**On the strain along [11-20] under uniaxial stress required for a given density of TaTe2 (R-3m)**

This section seeks the strain along [11-20] under uniaxial stress that brings the density of TaTe2 (R-3m) to 9.44 g/cm³ within 0.02 g/cm³, using a series of LDA calculations in SIESTA. The set of settings at which calculations were possible is limited to -3, -1.5, 0, +1.5 and +3 %.

The search begins at 0 %, where the value obtained is 9.40 g/cm³.

At this stage the result is too low. It is known that stretching a crystal usually lowers its density, and the search therefore moves to -3 %. This setting gives 9.58 g/cm³.

The target therefore lies between the results at -3 % and 0 %, and the next calculation is placed at -1.5 %, between the two. It gives 9.49 g/cm³.

No setting satisfies the requirement. The target, 9.44 g/cm³, falls between the results obtained with the neighbouring settings -1.5 % and 0 %, and neither is within the tolerance. Setting 0 % comes nearest, with 9.40 g/cm³. Interpolating linearly between the two gives approximately -0.7 %.